# Finding a crystal with a given effective electron mass among crystals of four elements

The search ran over 10 crystals of four elements, looking for an effective electron mass of 0.256 mₑ within 0.020 mₑ. Candidates were calculated one after another with PBEsol in VASP 6.6.1.

From earlier calculations we already had the band gap of each candidate, listed below.

```
candidate,structure,band gap (eV)
LaBi2ClO4,P4/mmm,1.146
Zn2CdSn3O6,Cm,1.149
Lu2Y2S3O3,Pm,2.063
SrCaHf2O6,P4/mmm,3.658
YSc2In2N5,P-1,1.399
RbAlSiO4,P6_3,4.572
LiZnPO4,I-4,4.185
Cs2TiAg2Se4,P4_2/mcm,1.228
LaAl2BiO6,I-42m,2.514
Sn3TeSe4S,Cm,0.306
```

We relied on a trend from earlier results for crystals of four elements: a larger band gap mostly came with a larger effective electron mass.

We started with LiZnPO4, which gave 0.530 mₑ. With the result above the target, we chose Lu2Y2S3O3, which had a smaller band gap at 2.063 eV, and got 0.769 mₑ. This time the rule of thumb failed. Lu2Y2S3O3 took us further from the target, so the band gap was not all that counted. We kept going. To bring the value down, the next pick had a smaller band gap. It was Sn3TeSe4S, whose band gap was 0.306 eV, and the result was 0.268 mₑ. This was the crystal we wanted, so we stopped there.